We want to find the biaxial strain in the (0001) plane at which BeCdSeS (P3m1) has a minimum direct gap of 0.6 eV, within 0.1 eV. To find it, we use calculations with PBE, carried out in FLEUR MaX-R8.1. The crystal structures were relaxed beforehand with PBEsol, a different method from the one used for these values. Calculations are available only at the following settings: -3.6, -2.4, -1.2 and 0 %.

The search begins at 0 %, where the result is 1.1 eV.

Since the first run already sat at one end of the range of settings and its value was too high, the remaining candidates all lie on one side of it. Of these, -1.2 % comes next, and it gives 1.0 eV.

We are closer now, though not yet there, so we go on in the same direction to -3.6 %. This gives 0.6 eV.

This lies close enough to the target, and we stop here.